At which biaxial strain in the (0001) plane does the volume per atom of Al4GaInSb6 (P3m1) reach 30.760 Å³, within 0.060 Å³? Calculations with PBE in VASP 6.6.1 answer this. Only the settings -0.8, 0, +0.8 and +1.6 % are available for the runs, so the answer has to be one of these.

At 0 %, the first calculation gives 31.177 Å³.

It is known that stretching a crystal usually gives it more volume. Since the value so far is too high, this points the search toward -0.8 %, and that setting gives 30.799 Å³. This is within the tolerance of the target, so the search ends here.